At which strain along [110] under uniaxial stress does BaMnSb2 (I4/mmm) reach a transverse strain of 0.214 %, within 0.040 %? We answer that by running MACE-MPA-0 calculations in MACE 0.3.16. Keep in mind that the choices are -1.5, -0.75, +0.75 and +1.5 %. We can't do a run at any other setting.

We start at -1.5 % and get 0.403 %.

So far the result is too high. The physics helps here: a crystal that is stretched in one direction usually shrinks across it. Following that, we pick -0.75 %, which comes out at 0.200 %. This result meets the target within the tolerance, and with two runs made, we're finished.